## Finding the shear strain between [11-20] and [1-100] that gives SiGe3 (R-3m) the mean nearest-neighbour distance I want

Which shear strain between [11-20] and [1-100] brings the mean nearest-neighbour distance of SiGe3 (R-3m) to 2.4308 Å, within 0.0007 Å, can be answered with PBE calculations in VASP, and that is what was done here. The choice is restricted to 0, +1.5, +3 and +4.5 %, since those are the only settings at which runs can be made.

At 0 %, the first result is 2.4362 Å.

The first run used the setting at the very end of the range, and its result was too high, so the search continued with the settings on the only side left, beginning with +1.5 %. It gave 2.4309 Å. The result is within the tolerance, which ends the search after two runs.